The aim was a maximum zone-centre phonon frequency without LO shift of 211.4 cm⁻¹ for TaW (Cmmm), within 1.0 cm⁻¹, by adjusting the biaxial strain in the (100) plane. All runs were PBE calculations in CP2K. Bear in mind that the only settings available for runs are -3.6, -2.4, -1.2 and 0 %.

A first calculation at -1.2 % came out at 196.4 cm⁻¹. Since the result is below the target and one run says nothing about the direction, I ran a second calculation at -3.6 %, which came to 210.8 cm⁻¹. That falls within the tolerance, so no further runs were needed.